The question is which biaxial strain in the (0001) plane brings the strain normal to the plane of MnCoNi (P3m1) to 1.425 %, within 0.100 %. Calculations with PBEsol in VASP answer it. The set of possible settings is limited to -3, -1.5, +1.5 and +3 %.

The search starts at +1.5 %. The result is −0.711 %.

So far the result is too low. Since a crystal that is stretched in a plane usually gets thinner across it, the next setting is −3 %. It gave 1.383 %. This is close enough to 1.425 %. The search is complete.